**Tuning the mean nearest-neighbour distance of Zr3CN2 (I4/mmm) by share of Zr replaced by Hf**

The aim is to find the share of Zr replaced by Hf at which the mean nearest-neighbour distance of Zr3CN2 (I4/mmm) reaches 2.257 Å, within 0.002 Å. This is determined with PET-MAD-S 1.6 calculations in UPET. Runs are available at 0, 33.3, 50, 83.3 and 100 % and at no intermediate or further settings.

The first run, at 83.3 %, gives 2.261 Å. Because the value is too high and one point does not give the direction, the next run is at 100 %. The result is 2.257 Å. Since this is close enough to 2.257 Å, the search is complete.